We ask at which strain along [110] under uniaxial stress the minimum direct gap of ZnSe (zinc blende) reaches 1.139 eV, within 0.005 eV. We answer this with PBEsol calculations in VASP 6.6.1. Calculations are available only at 0, +0.75, +1.5 and +2.25 %.

We begin with 0 %, which gives 1.233 eV. A value that is too high results from the first, extreme setting. Only the settings on one side stay in play. +1.5 % follows and gives 1.169 eV.

A linear estimate from the last two runs points to about +2.20 %. We run the closest available setting, +2.25 %. This yields 1.138 eV. It matches 1.139 eV within the tolerance. The search ends after three runs.